Selection from crystals of space group I-4m2 for a given formation energy

Search among 9 crystals of space group I-4m2 for a formation energy of −0.797 eV/atom within 0.100 eV/atom, calculating one candidate at a time with LDA in VASP.

Each candidate already has a calculated volume per atom, listed below.

| candidate | volume per atom (Å³) |
|---|---|
| Mg2CdHg2Te5 | 33.1 |
| ZrSeSN2 | 15.4 |
| RbCd2AsSe | 31.8 |
| In2BBi2P | 27.0 |
| YTaSi2O8 | 10.8 |
| LuTaSi2O8 | 10.6 |
| Hf2SiGeO8 | 11.0 |
| YSc2AlN4 | 11.2 |
| GaIn2Sb3 | 31.7 |

The choice is guided by earlier results for crystals of space group I-4m2: where the volume per atom is larger, the formation energy is mostly higher.

The first candidate, In2BBi2P, gives 0.363 eV/atom. This is too high, so a crystal with a smaller volume per atom is taken next: ZrSeSN2, whose volume per atom is 15.4 Å³. It gives −0.336 eV/atom. To bring the result down, YSc2AlN4 was tried, having a smaller volume per atom of 11.2 Å³. It gives −1.871 eV/atom. The search stops here. Judging by the results so far and the rule that guided the search, the wanted crystal has a volume per atom between 11.2 Å³ and 15.4 Å³. None of the candidates not yet tried is in that range. The closest so far is ZrSeSN2, with −0.336 eV/atom.